**Screening of crystals that contain oxygen by density**

From a set of 10 crystals that contain oxygen, a crystal with a density of 7.4 g/cm³, allowing a deviation of 0.2 g/cm³, is to be found. Each candidate is calculated individually in MACE 0.3.16 at the MACE-MPA-0 level. The mean atomic mass of each candidate is already known and is listed in the following table.

\begin{tabular}{lrr}
\hline
candidate & structure & mean atomic mass (u) \\
\hline
Sr2HfRuO6 & C2/m & 55.1 \\
Zn5CdO6 & P3m1 & 44.6 \\
Y2O3 & Pccn & 45.2 \\
LiZnP2HO7 & P-1 & 20.6 \\
MoSO6 & P4/mmm & 28.0 \\
SbO2 & fluorite & 51.3 \\
NbRuPb2O6 & I4/m & 70.4 \\
Zr3TiO8 & Pmmm & 37.5 \\
TiRuBi2O6 & C2/m & 66.3 \\
Ge2CO6 & C2 & 28.1 \\
\hline
\end{tabular}

Among crystals that contain oxygen, earlier results show that the density is mostly higher where the mean atomic mass is higher. The candidates are chosen with this in mind. The calculation of MoSO6 is carried out first and gives 3.9 g/cm³. This result is below the target, so a crystal with a higher mean atomic mass is taken next: Sr2HfRuO6, whose mean atomic mass is 55.1 u. It gives 6.9 g/cm³. A higher mean atomic mass is sought in the next candidate because the last result lies below the target. This leads to TiRuBi2O6, with 66.3 u, which gives 8.5 g/cm³. The search was concluded without a match after three runs. Based on the results obtained and the rule used to guide the search, the sought crystal is expected to have a mean atomic mass between 55.1 u and 66.3 u, but none of the untried candidates falls within this range. The closest result was obtained for Sr2HfRuO6, with 6.9 g/cm³.